**Finding the share of Bi replaced by Sb that gives Sn2Bi2O7 (Fd-3m) a target maximum zone-centre vibration frequency**

For Sn2Bi2O7 (Fd-3m), I want the share of Bi replaced by Sb that puts the maximum zone-centre vibration frequency at 659 cm⁻¹, within 1 cm⁻¹. The runs use SevenNet-0 in SevenNet 0.13.0. I could only run the calculations at 25, 50, 75 and 100 %.

My first run is at 75 % and yields 666 cm⁻¹. Too high so far. Since a single run does not fix the direction, I run at 100 % as well and get 672 cm⁻¹. A straight line through the last two runs reaches the target at about 46 %. The nearest available setting is 50 %, which gives 659 cm⁻¹. This is within the tolerance, so I stopped after three runs.